Mg5Al3 (Amm2): solving for the share of Al replaced by Zn at a wanted mean nearest-neighbour distance

The aim is the share of Al replaced by Zn at which Mg5Al3 (Amm2) has a mean nearest-neighbour distance of 2.9358 Å (tolerance 0.0070 Å). Runs were done with SevenNet-l3i5 in SevenNet. Only 0, 33.3, 66.7 and 100 % can be run, and nothing in between.

I began at 100 % and got 2.9238 Å. Result of the first run is too low, and it was taken at the outermost setting. The search therefore continues on the only side left, with 33.3 %, giving 2.9673 Å.

A straight line through the last two runs hits the target at about 82 %. The nearest available setting is 66.7 %, which gives 2.9566 Å. Neither 66.7 % nor 100 % gets within the tolerance, although the two are neighbours and their results enclose 2.9358 Å. Closest: 100 % (2.9238 Å). If the value varied linearly between them, the target would be reached at about 88 %.